# Finding the biaxial strain in the (0001) plane that gives Pb6SeS5 (P-3m1) a chosen mean nearest-neighbour distance

At which biaxial strain in the (0001) plane does Pb6SeS5 (P-3m1) reach a mean nearest-neighbour distance of 3.0101 Å, within 0.0020 Å? We determine this by PBE calculations with GPAW. Keep in mind that calculations are possible at 0, +1.5, +3 and +4.5 % and at no other settings.

The starting point is +3 %, with a result of 3.0417 Å.

Known from physics: stretching a crystal usually moves its atoms apart. With the current value too high, the search moves to 0 % and obtains 3.0105 Å.

The result is within the tolerance, which completes the search. In total we made two runs.